The effective hole mass of crystals that contain aluminium: looking for a match

The task is to find, among 9 crystals that contain aluminium, a crystal with an effective hole mass of 0.81 mₑ give or take 0.03 mₑ. We work through the candidates one by one, using GLLB-SC in GPAW. All calculations start from crystal structures relaxed with PBE. The table below gives the band gap for each candidate, taken from earlier calculations.

| candidate | structure | band gap (eV) |
|---|---|---|
| AlCuS2 | I-42d | 3.6 |
| AlIn2N3 | I-4m2 | 1.2 |
| YAl2N3 | Cm | 4.0 |
| AlGa3In2N6 | Cm | 2.0 |
| Al4C3 | R-3m | 2.7 |
| Al2O3 | R-3c | 9.2 |
| GaAlN2 | R3m | 4.1 |
| AlGa4P5 | Imm2 | 2.6 |
| Al5BN6 | P3m1 | 6.0 |

Earlier results for crystals that contain aluminium show that those with a larger band gap mostly have a larger effective hole mass as well. We use this to guide the choice among the candidates. The first candidate is AlGa4P5, and its effective hole mass comes out at 0.27 mₑ. We are too low, which points to a crystal with a larger band gap. With 4.0 eV, YAl2N3 fits, and it gives 3.65 mₑ. Joining the last two results with a straight line points to a band gap of about 2.8 eV. Among the remaining crystals, Al4C3 is closest with 2.7 eV. It yields 0.79 mₑ. This is the crystal that meets the target, found after three runs.